### Picking one of the films with (001) faces that contain nickel by its maximum atomic spin moment

Which of 10 films with (001) faces that contain nickel has a maximum atomic spin moment of 1.9 μB, within 0.1 μB? The maximum atomic spin moment is calculated with r2SCAN in VASP, one candidate at a time. Structural relaxation was done first, with PBEsol, and the calculations here were run on the resulting structures.

The table below collects the density of states near the Fermi level for every candidate, as found in earlier calculations.

| candidate | crystal structure | film | DOS within 0.2 eV of the Fermi level (states/eV per atom) |
|---|---|---|---|
| FeNi2Ru(001) | – | 9 Å, Ru at the surface | 0.760 |
| Ni2PdPt(001) | – | 9 Å, Pt at the surface | 0.819 |
| CoNi4(001) | C2/m | 10.5 Å | 1.212 |
| MnFeNi2(001) | – | 8 Å, Mn at the surface | 0.619 |
| Ni(001) | fcc | 12.1 Å | 1.264 |
| Co3Ni2(001) | C2/m | 11.6 Å | 0.885 |
| NiCu(001) | C2/m | 12.7 Å | 0.919 |
| FeCo2Ni2Pt(001) | – | 10 Å, Fe at the surface | 0.850 |
| Co3Ni2Pt(001) | – | 10 Å, Co at the surface | 0.903 |
| Ni2CuPt(001) | – | 8 Å, Pt at the surface | 0.956 |

For films with (001) faces that contain nickel, earlier results suggest that density of states near the Fermi level and maximum atomic spin moment move in opposite directions: a higher density of states near the Fermi level usually means a smaller maximum atomic spin moment. This is how the candidates are chosen. First calculated: Ni2CuPt(001), giving 0.8 μB. The result is too low. We move to a crystal with a lower density of states near the Fermi level, FeNi2Ru(001) (0.760 states/eV per atom), which gives 2.9 μB. From the last two results, a straight line meets the target at a density of states near the Fermi level of roughly 0.853 states/eV per atom. Among those left, FeCo2Ni2Pt(001) is nearest with 0.850 states/eV per atom, and its result is 3.2 μB. FeCo2Ni2Pt(001) does not follow the rule of thumb: its result is further from the target. Other factors besides density of states near the Fermi level play a part, so we go on. Since the value lies above the target, we take NiCu(001), whose density of states near the Fermi level is higher at 0.919 states/eV per atom. Its result is 0.6 μB. Through the last two results a straight line suggests a density of states near the Fermi level near 0.885 states/eV per atom. Co3Ni2(001), at 0.885 states/eV per atom, is the nearest of the remaining candidates and gives 2.0 μB. So this crystal meets the target 1.9 μB, and no further candidates need to be checked.